Crystals that contain silicon screened by band gap

Starting from 10 crystals that contain silicon, candidates were calculated one by one with G0W0@PBEsol in VASP to find one with a band gap of 4.53 eV, within 0.30 eV. Before these calculations, all structures were relaxed with PBEsol. Each candidate's mean atomic mass was known beforehand, as listed here.

```
candidate              mean atomic mass (u)
Si2SnO6 (C2)                             30
Pd2Si (antifluorite)                     80
SiO2 (P3_121)                            20
Si2Ge3Sn (I-4m2)                         65
Si3GeO8 (Immm)                           24
HfPdSi (half-Heusler)                   104
Si2GeSnO8 (Cmm2)                         31
SiO2 (I-42d)                             20
SiO2 (R32)                               20
SiGe (P-6m2)                             50
```

For crystals that contain silicon, earlier results indicated that the band gap is mostly smaller where the mean atomic mass is higher. This was used to pick candidates. The first calculation, for SiO2 (I-42d), gave a band gap of 9.00 eV. The result was above the target, and the next candidate was chosen with a higher mean atomic mass. This was Si2Ge3Sn (65 u), which gave 0.62 eV. A linear estimate from the last two results placed the target near a mean atomic mass of 44 u. The closest remaining candidate was SiGe, at 50 u, which gave 0.61 eV. SiGe did not follow the rule of thumb, and its result lay further from the target. The mean atomic mass was thus not all that counted, and the search went on. Since the value was too low, Si3GeO8 was calculated next, as its mean atomic mass of 24 u was lower. The result was 6.58 eV. From the last two results, a straight line pointed to a mean atomic mass of about 33 u. The remaining crystal closest to this was Si2GeSnO8, with 31 u. Its result was 4.70 eV. With this, the crystal matching 4.53 eV had been found, after five runs.